In this exercise, the formation energy of 8 crystals of space group I-42m is calculated candidate by candidate with r2SCAN in VASP, until one is found at -2.4324 eV/atom within 0.1000 eV/atom.

The mean atomic mass of each candidate is already known and is listed below.

| candidate | mean atomic mass (u) |
|---|---|
| Mg2AlCuTe4 | 81.19 |
| Mg2AlCuSe4 | 56.88 |
| CoCu2SnSe4 | 77.58 |
| ScTi2CuO6 | 30.02 |
| Ti2InAgO6 | 41.44 |
| Cu2HgSiTe4 | 108.27 |
| Mg2AlCuS4 | 33.42 |
| KLaNb2O6 | 45.98 |

Since earlier results for crystals of space group I-42m show that a higher mean atomic mass mostly accompanies a higher formation energy, we let the mean atomic mass guide the choice.

The search starts at ScTi2CuO6, whose calculated formation energy is -2.8265 eV/atom. The value lies below the target, which points to a crystal with a higher mean atomic mass. For Ti2InAgO6, with 41.44 u, the result is -2.3724 eV/atom. The result matches the target of -2.4324 eV/atom within the tolerance, so this is the crystal we were looking for.